Among 11 crystals that contain aluminium, I searched for the one whose elastic constant C11 is 93 GPa, with a tolerance of 9 GPa. I calculated the elastic constant C11 for each candidate in turn using WC in SIESTA.

The following table shows the volume per atom of the candidates, as known from earlier calculations.

```
candidate             volume per atom (Å³)
AlFeBi2O6 (R3)                       11.73
Al2S3 (R-3c)                         17.40
InAlSb2 (I-42d)                      32.04
AlGaBi2 (P3m1)                       32.47
ScAlO3 (R-3)                         10.05
TiAl (P4/mmm)                        15.93
Al2SbAs (R3m)                        26.28
Al2NiRu (P4/mmm)                     12.64
AlInAs2 (I-42d)                      25.64
Al2Au (antifluorite)                 18.42
ZnAlSbSe (R3m)                       26.55
```

Among crystals that contain aluminium, a larger volume per atom mostly goes with a lower elastic constant C11, according to earlier results. This helped me decide which candidate to try. For Al2NiRu, the first candidate, I got an elastic constant C11 of 308 GPa. Since the result was above the target, I moved to a larger volume per atom and tried InAlSb2 (32.04 Å³), which gave 72 GPa. To bring the result up, I went to ZnAlSbSe, which has a smaller volume per atom (26.55 Å³). Its result was 93 GPa. So this is the crystal I was searching for, and I stopped at this point.